A target transverse strain of -0.358 %, with a tolerance of 0.070 %, is set for TiTa3Si8 (C222). The required strain along [010] under uniaxial stress is located by calculations with PBEsol in VASP 6.6.1. Runs are possible only at the following settings: -2.4, -1.2, +1.2 and +2.4 %.

A value of -0.658 % results from the initial run at +2.4 %.

Because a crystal that is stretched in one direction usually shrinks across it, and the value so far is too low, the search was moved to +1.2 %. A value of -0.347 % was found.

The tolerance is met, and the search is concluded after two runs.

An interpolation between the runs gives about +1.24 % for exactly -0.358 %.